Search over pressure for a set minimum direct gap in AlGaBN3 (P3m1)

For AlGaBN3 (P3m1), at which pressure does the minimum direct gap come to 3.91 eV within 0.02 eV? This is settled by r2SCAN calculations in the unnamed code. For reference, the available settings are 0, 3, 6, 9 and 12 GPa, and no others.

A first calculation at 0 GPa comes out at 3.82 eV.

Value too low on the first run, at the limit of the range. With only one side left to try, 6 GPa is the obvious next step. It returns 3.99 eV.

Drawing a straight line through the last two points puts the target near 3.2 GPa. We run the nearest available setting, 3 GPa, and get 3.90 eV.

That is within the tolerance of the target, so the search stops here after three runs.

All runs so far, in the order they were made:

| pressure (GPa) | minimum direct gap (eV) |
|---|---|
| 0 | 3.82 |
| 6 | 3.99 |
| 3 | 3.90 |